Selecting one of the crystals that contain platinum by basal-plane phonon-limited resistivity at 300 K

The aim was to find, among 9 crystals that contain platinum, one whose basal-plane phonon-limited resistivity at 300 K is 11.6 μΩ cm to within 0.5 μΩ cm. I used r2SCAN in the unnamed code and calculated one candidate at a time.

Earlier calculations give the Drude plasma energy of all candidates, as listed below.

| candidate | structure | Drude plasma energy (eV) |
|---|---|---|
| Al3Pt2 | P-3m1 | 5.537 |
| In3Pt2 | P-3m1 | 5.375 |
| Pt2SiGe | P4mm | 4.703 |
| ZnPt | WC type | 7.837 |
| Pt4Mo | I4/m | 4.055 |
| PtSb | NiAs type | 6.485 |
| CuPt2 | I4/mmm | 6.805 |
| AgPt5 | P4/mmm | 6.084 |
| LiPt | WC type | 7.061 |

I relied on a trend seen in earlier results for crystals that contain platinum: where the Drude plasma energy is higher, the basal-plane phonon-limited resistivity at 300 K mostly falls.

For the first candidate, Al3Pt2, the basal-plane phonon-limited resistivity at 300 K is 5.1 μΩ cm. The result lies below the target, so the next candidate was Pt2SiGe, with a lower Drude plasma energy of 4.703 eV. Its result is 11.8 μΩ cm. This crystal meets the target of 11.6 μΩ cm, and I ended the search here.